We sought the share of Pt replaced by Pd at which the mean nearest-neighbour distance of ZnAlPt6 (P4/mmm) reaches 2.7296 Å, within 0.0009 Å, using PBEsol calculations in VASP. Only the settings 0, 16.7, 41.7, 83.3 and 100 % are accessible in the present set of runs.

The first run, at 41.7 %, gives 2.7182 Å.

The value falls short of the target, and with a single run the direction is unknown. At 16.7 %, a second calculation gives 2.7217 Å.

Because the previous step did not go far enough, the next run was at 0 %. It gives 2.7293 Å.

This lies within the tolerance, and the search for 2.7296 Å ended after three runs.